**Matching a required density within crystals of space group P6_3/mmc**

This section searches 12 crystals of space group P6_3/mmc for a density of 8.65 g/cm³, with a tolerance of 0.20 g/cm³. Each candidate is calculated in turn with PBEsol using VASP 6.6.1.

For all candidates, the mean atomic mass is already available, as listed below.

| candidate | mean atomic mass (u) |
|---|---|
| GaMo2C | 68.4 |
| RbLiS | 41.5 |
| NaBeSb | 51.3 |
| InCN2 | 38.7 |
| MgSe2 | 60.7 |
| InCoCu | 79.1 |
| LiNbS2 | 41.0 |
| CoNiGe | 63.4 |
| KNbS2 | 49.0 |
| NaNbS2 | 45.0 |
| Ba3Nb2SnO9 | 57.4 |
| MnNiSi | 47.2 |

Earlier results for crystals of space group P6_3/mmc show that those with a higher mean atomic mass mostly have a higher density. This guides the choice of candidates.

The first candidate is MnNiSi, with a density of 7.06 g/cm³. To raise the value, the next candidate is Ba3Nb2SnO9, with a higher mean atomic mass of 57.4 u. Its result is 5.96 g/cm³. With Ba3Nb2SnO9, the result moved away from the target. The mean atomic mass is therefore not all that counts, and further candidates are needed. Because the result is too low, GaMo2C is calculated next. Its mean atomic mass of 68.4 u is higher, and it yields 8.71 g/cm³. With this result the search for a crystal matching 8.65 g/cm³ is complete.